# Which strain along [001] under uniaxial stress brings FeCo2 (C2/m) to the wanted volume per atom

I searched for the strain along [001] under uniaxial stress at which the volume per atom of FeCo2 (C2/m) is 10.736 Å³, give or take 0.006 Å³, using PBEsol in VASP. For the setting itself, the options are limited to -1.5, -0.75, 0, +0.75 and +1.5 %.

I started at +0.75 %, which gave 10.705 Å³. With the current value too low, and given that stretching a crystal usually gives it more volume, the sensible next step was +1.5 %. It produced 10.733 Å³. This lands close enough to the target of 10.736 Å³, and the search ended after two runs.